At what pressure does In5As2P3 (R3m) reach a density of 5.235 g/cm³, within 0.020 g/cm³? To find out, I run calculations with PBEsol in VASP. For reference, the settings that can be run are 0, 1.5, 3 and 6 GPa. Values in between cannot be computed directly.

The first run, at 0 GPa, gives 5.118 g/cm³. So far the result is too low. It is known that pressure raises the density. That points to 1.5 GPa as the next setting, and it gives 5.237 g/cm³. This lies within the tolerance of the target, so the search ends here. By interpolation, the value would be exactly 5.235 g/cm³ near 1.47 GPa.